Here is how I searched 9 films with (110) faces that contain oxygen for an electron affinity of 4.95 eV, within 0.10 eV. The runs used LDA in VASP, one candidate at a time. The structures were relaxed with PBE before these calculations.

These are the band gaps from earlier calculations, one per candidate.

```
candidate     crystal structure    film  band gap (eV)
Y2Si2O7(110)               C2/m  16.3 Å           4.08
HfSiO4(110)               F-43m   5.9 Å           4.39
InHO2(110)               Pmn2_1  13.6 Å           1.28
GeO2(110)                rutile  15.9 Å           1.18
SnSiO4(110)              C222_1  15.8 Å           2.41
SiO2(110)                C222_1   8.8 Å           2.55
CdPdO2(110)                Pmna   3.5 Å           0.56
SiGeO4(110)              C222_1  10.2 Å           3.68
HfO2(110)              I4_1/amd   7.1 Å           3.24
```

Among films with (110) faces that contain oxygen, a larger band gap mostly goes with a smaller electron affinity. That guides the choice here.

1. First up was CdPdO2(110). The result was 5.31 eV.
2. The result was above the target. So I went to a larger band gap and chose GeO2(110) (1.18 eV). That gave 6.95 eV.
3. GeO2(110) went the wrong way, despite the rule of thumb. Band gap clearly isn't the whole story. The search continued. Being too high, this points towards a larger band gap. The candidate SiO2(110), with a band gap of 2.55 eV, gives 4.93 eV.

That matches 4.95 eV within the tolerance. This is the one. It took three runs.